Target: a minimum direct gap of 0.86 eV, within 0.10 eV, among 9 crystals of four elements. Candidates are calculated sequentially with PBEsol in Quantum ESPRESSO. The candidates and their formation energy, as found in earlier calculations, are as follows.

\begin{tabular}{lrr}
\hline
candidate & structure & formation energy (eV/atom) \\
\hline
Zn2Ga2CdO6 & R3m & -1.54 \\
Ba3HfSn2O9 & Cmmm & -2.71 \\
BaSn2PbS4 & C2/m & -0.88 \\
Al3GaIn3P7 & R3m & -0.37 \\
CsRbSnF6 & P3m1 & -2.77 \\
K2TaNbO6 & Pm & -2.69 \\
Ca2TiSnO6 & P4mm & -2.68 \\
Mg4SiSnO8 & C2/m & -2.54 \\
LaAlInN3 & P3m1 & -0.61 \\
\hline
\end{tabular}

Earlier results for crystals of four elements show that those with a higher formation energy mostly have a smaller minimum direct gap, and this guides the choice of the next candidate. The search starts with CsRbSnF6. Its minimum direct gap comes out at 5.53 eV. Since the value is too high, LaAlInN3 is tried next because of its higher formation energy of −0.61 eV/atom. Its result is 0.61 eV. Drawing a straight line through the two most recent results points to a formation energy near −0.72 eV/atom. We therefore try BaSn2PbS4 (−0.88 eV/atom) and obtain 0.85 eV. This is the crystal the search was looking for, so it ends here.